**Solution: choosing the strain along [0001] under uniaxial stress that gives AlIn3AsP3 (P3m1) its wanted band gap**

Using LDA in GPAW 26.7.0, runs at several settings of strain along [0001] under uniaxial stress are made until the band gap of AlIn3AsP3 (P3m1) lies within 0.01 eV of 0.48 eV. All structures come from an earlier relaxation with r2SCAN, a different method. Only the following settings are available: -0.75, 0, +0.75 and +1.5 %.

To begin, 0 % is tried, giving 0.41 eV. Since the value is too low and a single run gives no direction, a second run follows at +1.5 %, with 0.26 eV.

From the last two runs, a linear estimate gives about -0.70 %. Of the settings available, -0.75 % is nearest: 0.48 eV. Here the result meets the target of 0.48 eV within the tolerance, and the search is finished.